### The biaxial strain in the (100) plane that gives Zr3Hf3TiN7 (I4mm) a chosen density

At what biaxial strain in the (100) plane does the density of Zr3Hf3TiN7 (I4mm) come to 10.06 g/cm³, within a tolerance of 0.02 g/cm³? Calculations with PBE in VASP are used to find out. Calculations for this entry are available only at -3.6, -2.4, -1.2 and 0 %.

The first run, at -3.6 %, gives 10.22 g/cm³. So far the result is too high. It is known that stretching a crystal usually lowers its density, so -1.2 % is the natural next step, and it gives 9.90 g/cm³. By a linear estimate from the last two runs, the target should lie near -2.4 %. Using the closest available setting, -2.4 %, gives 10.06 g/cm³. This meets the target of 10.06 g/cm³ within the tolerance, and the search is complete.